# A search over the share of Al replaced by In for a given lattice parameter b of Al3GaO6 (Pm)

We wanted to find the share of Al replaced by In at which the lattice parameter b of Al3GaO6 (Pm) came to 3.2387 Å, within 0.0200 Å, and answered this with PBEsol calculations in VASP. Only 0, 33.3, 66.7 and 100 % were open to calculation, so the answer had to be chosen from among these values.

We began at 33.3 % and obtained 3.1389 Å. Too low, but one run alone did not reveal which way to move. A run at 0 % followed and gave 3.0562 Å. Treating the last two results as lying on a straight line gave an estimate of about 73 %, so the next run was made at 66.7 %, yielding 3.2270 Å. The value was within the tolerance of the target, which ended the search.